Among 10 crystals that contain germanium, which one has a minimum direct gap of 3.31 eV, within 0.10 eV? We calculate the minimum direct gap one candidate at a time with optB88-vdW in VASP 6.6.1. The starting point is a set of structures relaxed with LDA, a different method from the one behind these results. We already know the mean atomic mass of all the candidates:

| candidate | structure | mean atomic mass (u) |
|---|---|---|
| ScNbSiGeO8 | I-4m2 | 30.5 |
| LuNbSiGeO8 | I-4m2 | 41.4 |
| GeSn2N4 | P2_1/m | 52.3 |
| Si11Ge | R3 | 31.8 |
| Hf2GeN4 | P2_1/m | 69.4 |
| Si2GeN4 | P2_1/m | 26.4 |
| Mg8SiGe2Sn | I4/mmm | 40.5 |
| NbAlSiGeO8 | I-4m2 | 29.0 |
| LaNbSiGeO8 | I-4m2 | 38.4 |
| YNbSiGeO8 | I-4m2 | 34.2 |

Among earlier results for crystals that contain germanium, those with a higher mean atomic mass mostly have a smaller minimum direct gap, so that is what guides the choice here. The first calculation is for GeSn2N4, and the result is 0.77 eV. The value is too low. The next choice is therefore NbAlSiGeO8, which has a lower mean atomic mass of 29.0 u, and its result is 3.89 eV. The linear estimate from the last two results is a mean atomic mass of about 33.3 u. Of those left, YNbSiGeO8 is nearest, with 34.2 u, and it comes out at 3.25 eV. This is the one we wanted, and the search ends after three runs.